This search goes through 11 crystals that contain lead, calculating the formation energy of each in turn with r2SCAN+rVV10 in the unnamed code, until one reaches -2.65 eV/atom within 0.10 eV/atom. Known values of the mean nearest-neighbour distance, from earlier calculations, for each candidate:

| candidate | structure | mean nearest-neighbour distance (Å) |
|---|---|---|
| Si3Sn2Pb2C3 | R3m | 2.264 |
| ScPbAsBr2 | P-6m2 | 2.863 |
| La2ZrPbO6 | R-3 | 2.192 |
| CaZr2PbO6 | Cmmm | 2.180 |
| CdPbI4 | R-3m | 3.118 |
| SnPb3Se4 | C2/m | 2.747 |
| Ge3PbSe4 | Pm | 2.575 |
| AgPbBrO | P4/nmm | 2.545 |
| ZrHf2Pb3O9 | Pmm2 | 2.133 |
| PbTiO3 | cubic perovskite | 2.125 |
| KPb2BiO6 | I-42m | 2.244 |

For crystals that contain lead, a larger mean nearest-neighbour distance has mostly gone with a higher formation energy in earlier results. The choice is guided by that.

1. Starting with AgPbBrO gives -0.86 eV/atom.
2. Too high. Turning to a smaller mean nearest-neighbour distance, the next candidate is PbTiO3 (2.125 Å), which gives -2.59 eV/atom.

The search ends here, after two runs: this crystal meets the target, -2.65 eV/atom.